Selection of crystals of space group Pmm2 by density of states near the Fermi level

Question: which of 9 crystals of space group Pmm2 has a density of states near the Fermi level of 1.6 states/eV per atom, within 0.1 states/eV per atom? Method: optB88-vdW in SIESTA 5.4.2, one candidate per run. Before these calculations, each structure had been relaxed with PBEsol. For all candidates, the mean atomic mass is known in advance. It is listed here.

| candidate | mean atomic mass (u) |
|---|---|
| NiPd2Rh | 93.6 |
| Co2NiAg | 71.1 |
| Co2AgIr | 104.5 |
| Fe2Ni4PtIr | 91.7 |
| NiPd2Pt | 116.7 |
| TiCo2Ag | 68.4 |
| Fe2CoNi4Pt | 75.1 |
| MnFe2Ni4Pt | 74.6 |
| CoNiPd2 | 82.6 |

For crystals of space group Pmm2, the mean atomic mass and the density of states near the Fermi level mostly rise together. Earlier results show this. The choice of the next candidate follows it.

First candidate: Fe2CoNi4Pt, with a density of states near the Fermi level of 0.7 states/eV per atom.

Below the target. The search turns to Co2AgIr, whose mean atomic mass is 104.5 u, a higher value. Its result is 1.1 states/eV per atom.

The value falls short. Moving to a higher mean atomic mass, the next candidate is NiPd2Pt (116.7 u). It gives 1.6 states/eV per atom.

That is close enough to 1.6 states/eV per atom. This crystal is the one looked for.